### Searching among crystals that contain selenium for a prescribed effective hole mass

Using r2SCAN in the unnamed plane-wave code, we calculate the effective hole mass of 13 crystals that contain selenium in sequence until one reaches 0.58 mₑ within 0.02 mₑ.

Previous calculations provide the following values of minimum direct gap for the candidates:

```
candidate,structure,minimum direct gap (eV)
K3PSe2S2,Fmm2,2.54
Ca3SiSe,Imma,0.71
ZnHgSe2,Pna2_1,0.51
Mg2SiGeSe6,R3,0.84
Cd5Hg2Te6Se,Imm2,0.55
Mg2Zn3Te3Se2,R3m,1.20
CdSe,zinc blende,1.04
CaCu2Se2,P-3m1,1.17
LiInSeS,I2_12_12_1,2.40
ZrTiSe4,Pmmn,0.50
Ag2SiSe3,Cmc2_1,1.25
CaMg2ZnCd2Se6,Cm,2.04
Cd3TeSeS,Imm2,0.96
```

Among crystals that contain selenium, previous calculations indicate that those with a larger minimum direct gap tend to have a larger effective hole mass. The search uses this trend.

The search begins with ZrTiSe4. Its calculated effective hole mass is 0.25 mₑ.

Since the value lies below the target, we choose Mg2Zn3Te3Se2, a crystal with a larger minimum direct gap (1.20 eV). It returns 0.35 mₑ.

Too low: the next candidate needs a larger minimum direct gap. CaMg2ZnCd2Se6, at 2.04 eV, yields 0.58 mₑ.

The search concludes with this crystal, which matches the target.